Searching crystals of space group I-4m2 for a wanted density

Using LAMMPS 22 Jul 2025 with EAM, candidates from 12 crystals of space group I-4m2 are calculated one by one until the density matches 9.4 g/cm³ within 0.3 g/cm³.

Known in advance is the mean atomic mass of each candidate, as listed here:

| candidate | mean atomic mass (u) |
|---|---|
| CoNi2Cu | 60 |
| AlCuAu2 | 121 |
| CoNi2Pd | 71 |
| CoNiCuMo | 69 |
| AlCu2Pt | 87 |
| CoCuPt2 | 128 |
| FeCoNi2 | 58 |
| FeCoPt2 | 126 |
| AlCuPt2 | 120 |
| Cu2AgPt | 108 |
| FeCoPd2 | 82 |
| Ni2AuPd | 105 |

Earlier results for crystals of space group I-4m2 show that those with a higher mean atomic mass mostly have a higher density, and this guides the choice. First, FeCoPt2 is calculated, giving 16.3 g/cm³. Since the result is too high, we pick a crystal with a lower mean atomic mass, namely CoNi2Cu (60 u), and get 8.9 g/cm³. Drawing a straight line through the last two results gives a mean atomic mass of about 64 u. The closest remaining candidate is CoNiCuMo, at 69 u, which gives 9.4 g/cm³. Since the result lies within the tolerance, the search is over and this crystal is the one sought.